Calculations with PET-OMAD-S in UPET were run on one candidate at a time to find which of 11 crystals of space group P-4m2 had a Young's modulus of 143 GPa, within 6 GPa. The following values of mean nearest-neighbour distance, one per candidate, came from earlier calculations.

```
candidate    mean nearest-neighbour distance (Å)
MgCd3Te4                                    2.80
Si3C                                        2.05
Al2W5Mo                                     2.54
LuYPt2Sb2                                   2.81
AlGaBi2                                     2.74
Si2GeC                                      2.06
LiIn3As2Se2                                 2.59
Li2Zn2AsP                                   2.49
Hg2TeSe                                     2.71
ZnBeS2                                      2.17
ZnCd2HgTe4                                  2.75
```

The choice was guided by earlier results for crystals of space group P-4m2: in most of them, a larger mean nearest-neighbour distance came with a lower Young's modulus.

The first calculation, for Si3C, gave 188 GPa. Since the last result exceeded the target, ZnBeS2 was tried next, as its mean nearest-neighbour distance of 2.17 Å was larger. It gave 116 GPa. The last two results, joined by a straight line, suggested a mean nearest-neighbour distance of about 2.12 Å. The next run was therefore for Si2GeC, at 2.06 Å, and gave 164 GPa. Outcome of the search: no match. Following the results and the rule used to choose candidates, the mean nearest-neighbour distance of the wanted crystal was expected to lie between 2.06 Å and 2.17 Å. No untried candidate was in that window. The closest value, 164 GPa, came from Si2GeC.